# Choice of the pressure for a wanted volume per atom in AlCu3 (Fm-3m)

The task is set for AlCu3 (Fm-3m). At which pressure does its volume per atom come to 11.86 Å³, within 0.08 Å³? Calculations with PET-MAD-S 1.6 in UPET are used to answer this. The runs are limited to 0, 5, 10, 15 and 20 GPa.

The search is started at 0 GPa. The result is 12.04 Å³. 10 GPa is chosen next. The reason is that the current value is too high and pressure lowers the volume per atom. The run at 10 GPa gives 11.31 Å³.

The target lies between the results at 0 GPa and 10 GPa. So 5 GPa is tried next, between them. It gives 11.64 Å³. No setting meets the tolerance. The target of 11.86 Å³ lies between the results of 0 GPa and 5 GPa, which are neighbours among the available settings. Neither result is close enough. The nearest is obtained with 0 GPa, at 12.04 Å³. A straight line between the two results reaches the target at about 2.3 GPa.